At what biaxial strain in the (001) plane does the in-plane stress of AlGaWO6 (P-42_1m) come to -4.0 GPa, within 0.4 GPa? This is answered by calculations with PBE, carried out in Quantum ESPRESSO 7.5. The settings covered by the runs are -1, -0.5, +0.5 and +1 %. No other settings can be checked with this data.

The first setting tried is +0.5 %, and the result is 1.8 GPa. Because more stretching needs more tensile stress, a value that is too high tells us which side to search next. The next setting is -1 %, with a result of -3.9 GPa. Since this falls within the tolerance, the search is complete.